# Screening of crystals of three elements by effective hole mass

To find which of 13 crystals of three elements has an effective hole mass of 0.58 mₑ within 0.10 mₑ, calculations with r2SCAN+rVV10 in VASP 6.6.1 were carried out candidate by candidate. The geometries were taken from an earlier relaxation with r2SCAN+D3(BJ). Values of the band gap, obtained in earlier calculations, are available for all candidates and are listed below.

```
candidate          band gap (eV)
MgSnO2 (P4mm)              1.747
H5C9Cl (P-1)               1.240
Be2BrCl3 (Cm)              6.578
W4SeS7 (Cm)                1.090
Be2Br3Cl (Cm)              6.059
Mo2TeSe3 (Imm2)            0.856
ZrHf4Se10 (C2/m)           0.721
Ga4Se3S (Cm)               1.517
MgZnI4 (P2/m)              2.408
H4C8N (P-1)                1.523
Ga4SeS3 (Cm)               1.815
W2SeS3 (Cm)                1.086
HfSn4Se10 (P-3m1)          0.818
```

Earlier results for crystals of three elements show that those with a larger band gap mostly have a larger effective hole mass. This relation was used to guide the choice of candidates. A value of 2.94 mₑ was obtained for the first candidate, H4C8N. This result is too high, so a candidate with a smaller band gap was taken next: ZrHf4Se10, with a band gap of 0.721 eV. It gave 0.54 mₑ. Since the result corresponds to the target of 0.58 mₑ, this crystal was taken as the one sought.